**Which of the crystals that contain antimony has the wanted band gap**

There are 16 crystals that contain antimony to choose from. We want one with a band gap of 0.643 eV, give or take 0.030 eV. We calculate one candidate at a time with PBE+D3(BJ) in SIESTA. The crystal structures were relaxed with PBEsol before these calculations.

We already know the mean atomic mass for all candidates. The table shows these values.

| candidate | structure | mean atomic mass (u) |
|---|---|---|
| In3SbAsP | Cm | 95 |
| Ga3InSb4 | P-4m2 | 101 |
| Al3SbAsP | Cm | 51 |
| AlGaIn4Sb2As4 | C2 | 92 |
| Al5In2Sb4AsP2 | Cm | 71 |
| Al2Ga3Sb2As3 | R3m | 73 |
| Al8Sb4AsP3 | R3m | 54 |
| Al2SbP | R3m | 52 |
| AlIn2Sb3 | I-4m2 | 104 |
| Al2SbAs | R3m | 63 |
| In4Sb2AsP | R3m | 101 |
| Al5Sb4As | R3m | 70 |
| Ga4Sb2AsP | R3m | 79 |
| ZnSb2O6 | P4_2/mnm | 45 |
| In4Sb3P | Cm | 107 |
| Al4Sb2AsP | R3m | 57 |

The choice was guided by earlier results for crystals that contain antimony. In that group, those with a higher mean atomic mass mostly have a smaller band gap.

1. For In3SbAsP, the first candidate, we get 0.000 eV.
2. Since the result is too low, we look for a lower mean atomic mass. Al2SbP has 52 u. Its result is 0.479 eV.
3. The value is too low, so the next crystal needs a lower mean atomic mass. We try ZnSb2O6 (45 u) and get 0.643 eV.

This is within the tolerance of the target. So this is the crystal we were looking for.